## Finding the share of Sn replaced by Si that gives MgSnN2 (P3m1) the wanted lattice parameter c

We look for the share of Sn replaced by Si that gives MgSnN2 (P3m1) a lattice parameter c of 5.2943 Å, within 0.0100 Å, using PBE calculations in VASP. For this exercise, the available settings are limited to 0, 33.3, 66.7 and 100 %.

The search begins at 66.7 %, which gives 5.3702 Å. With the result above the target and only one run done, the direction is unclear. A run at 100 % gives 5.2989 Å. That is close enough to 5.2943 Å to lie within the tolerance, so the search stops after two runs.